Among 11 crystals that contain silicon, one with an elastic constant C11 of 150.0 GPa (within 10.0 GPa) is sought. Candidates are calculated one after the other with LDA in VASP. The following table lists the previously calculated volume per atom of each candidate.

```
candidate     structure  volume per atom (Å³)
TiSi2C3           I-4m2                  11.0
WSi2             I4/mmm                  13.2
Si2Ge3Sn          I-4m2                  23.2
SiGe        zinc blende                  20.9
Ni2PdPtSi2         P3m1                  12.8
TiSiC2            P-4m2                  11.4
CoNiSiGe           P4mm                  11.6
RhSi              P2_13                  12.6
SiC         zinc blende                  10.2
ZrSi          rock salt                  18.7
Hf2SiSnO8         I-4m2                  11.6
```

For crystals that contain silicon, earlier results show that a larger volume per atom mostly goes with a lower elastic constant C11. This was used to guide the choice.

Starting with Ni2PdPtSi2, a value of 315.5 GPa is found.

Too high a value is obtained, so the search moves to a larger volume per atom. ZrSi, at 18.7 Å³, gives 304.8 GPa.

To bring the result down, Si2Ge3Sn was tried, having a larger volume per atom of 23.2 Å³. It gives 144.2 GPa.

This crystal is thus the one that was sought, found after three runs.